Adjustment of the strain along [110] under uniaxial stress to reach a chosen density for Ti2HgC2 (P4mm)

This workflow searches for the strain along [110] under uniaxial stress that brings the density of Ti2HgC2 (P4mm) to 6.158 g/cm³ (tolerance 0.005 g/cm³). Each run is a PBE calculation in the unnamed plane-wave code. The workflow supports runs at the following settings only: -1.5, -0.75, 0, +0.75 and +1.5 %.

The first run, at 0 %, gives 6.184 g/cm³. Because stretching a crystal usually lowers its density and the current value is too high, the workflow selects +1.5 % as the next setting. It returns 6.131 g/cm³. A straight line through the last two runs reaches the target at about +0.74 %. The nearest available setting is +0.75 %, which gives 6.157 g/cm³. This meets the target of 6.158 g/cm³ within the tolerance, which concludes the search.